At which strain along a shortest lattice vector under uniaxial stress does the film height of ReMoSe3S (single layer) reach 3.565 Å, within 0.010 Å? Calculations with PET-MAD-S 1.6 in UPET 0.3.1 answer this. The available settings are -1.2, 0, +1.2 and +2.4 %. Runs at other settings are not possible.

Starting at 0 %, the result is 3.595 Å. The value is too high. With only one run the direction is unknown, so the next run probes +2.4 % and gives 3.337 Å. The target is bracketed by 0 % and +2.4 %. A run at +1.2 %, in between, gives 3.542 Å. The target 3.565 Å lies between the results for the neighbouring settings 0 % and +1.2 %, but neither is within the tolerance. The closest is +1.2 %, with 3.542 Å. A straight line between the two results reaches the target at about +0.7 %.

Each run from this workflow appears below, in the sequence in which it was made.

| strain (%) | height (Å) |
|---|---|
| 0 | 3.595 |
| 2.4 | 3.337 |
| 1.2 | 3.542 |